Search among 10 crystals that contain selenium for one with a formation energy of -0.767 eV/atom, with a tolerance of 0.030 eV/atom. The formation energy of each candidate is calculated in turn, with PBE in VASP 6.6.1.

The mean atomic mass of each candidate is already known and is listed below.

```
candidate             mean atomic mass (u)
NaLi2HfCuSe4 (P-42m)                  66.1
W3SeO12 (Pmmm)                        51.4
Zn3Cd3Se2S4 (P3m1)                    68.3
Mg2Zn3SnSe3S3 (P31m)                  58.0
MgPbTeSe (P3m1)                      109.5
Sn2Pb4TeSeS4 (Amm2)                  116.8
MgCd5Te3Se2S (Cm)                     96.6
SiGeSn2Se8 (Pmmm)                     80.8
AlCuSe2 (I-42d)                       62.1
Cd12TeSe9S2 (Cm)                      93.8
```

Earlier results for crystals that contain selenium show that those with a higher mean atomic mass mostly have a higher formation energy. This guides the choice among the candidates.

1. Starting with Zn3Cd3Se2S4, the result is -0.662 eV/atom.
2. The result lies above the target, so the search moves to a lower mean atomic mass. AlCuSe2, at 62.1 u, gives -0.633 eV/atom.
3. So the rule of thumb fails for AlCuSe2, whose result moved away from the target. Other factors besides mean atomic mass are at work, and the search continues. With the value too high, W3SeO12 comes next for its lower mean atomic mass of 51.4 u, and it gives -1.576 eV/atom.
4. A linear estimate from the last two results places the target near a mean atomic mass of 60.6 u. The closest remaining candidate is Mg2Zn3SnSe3S3 (58.0 u), which gives -0.766 eV/atom.

Close enough to -0.767 eV/atom. This crystal is the one, found after four runs.